**Screening crystals that contain calcium for a chosen value of the minimum direct gap**

Using PBE+D3(BJ) in VASP, we calculate the minimum direct gap of 14 crystals that contain calcium one at a time until one comes to 1.39 eV, within 0.10 eV. For reference, the table below lists the formation energy of every candidate, taken from earlier calculations.

| candidate | formation energy (eV/atom) |
|---|---|
| CaPTe3 (R-3) | -0.549 |
| CaMgCl4 (P2/m) | -2.242 |
| CaMgPCl (R3m) | -1.454 |
| Ca2I3Br (P3m1) | -2.030 |
| CaCdCl4 (P2/m) | -1.846 |
| Na2CaH2Cl2 (P4/mmm) | -1.165 |
| Rb2CaH2Cl2 (P4/mmm) | -1.344 |
| CaCdH2F2 (Cmmm) | -1.606 |
| Ca4PI5 (I4/mmm) | -1.691 |
| Ca2CdSnF8 (P4mm) | -2.925 |
| CaCdCl4 (C2/m) | -1.848 |
| CaMg2Cl6 (C2/m) | -2.159 |
| CaSnO2 (P4mm) | -2.059 |
| CaH2O2 (P-3m1) | -1.964 |

Earlier results for crystals that contain calcium show that those with a higher formation energy mostly have a smaller minimum direct gap. This guides the choice of the next candidate.

We start with Ca2CdSnF8, whose minimum direct gap comes out as 3.27 eV.

To bring the value down, we pick Ca2I3Br, whose formation energy of -2.030 eV/atom is higher. This yields 4.20 eV.

Here the rule of thumb fails, since Ca2I3Br moves the result away from the target. We bear in mind that the formation energy is not all that counts and continue. To bring the value down, we pick CaPTe3, whose formation energy of -0.549 eV/atom is higher. This yields 1.41 eV.

With 1.41 eV, CaPTe3 meets the target of 1.39 eV, after three runs.